Screening crystals of space group P6_3/mmc for a chosen band gap

Among 9 crystals of space group P6_3/mmc, find one with a band gap of 1.8 eV (tolerance 0.1 eV). Calculations: r2SCAN+D3(BJ) in VASP, one candidate per run. All structures had been relaxed with PBE+D3(BJ) before these runs.

Candidates and their known mean atomic mass:

| candidate | mean atomic mass (u) |
|---|---|
| GaCuO2 | 41 |
| BiI | 168 |
| Mg2SbTe2 | 85 |
| LaBr2 | 100 |
| GaSe | 74 |
| InTe | 121 |
| GaS | 51 |
| Mg2BiTe2 | 103 |
| GaTe | 99 |

For crystals of space group P6_3/mmc, previous calculations show mean atomic mass and band gap mostly moving in opposite directions: a higher mean atomic mass, a smaller band gap. The choice follows from that.

1. I started with InTe. Its band gap comes out as 0.5 eV.
2. Fell short. Next, GaS, whose mean atomic mass is lower at 51 u, gives 1.8 eV.

It matches 1.8 eV, which ends the search after two runs.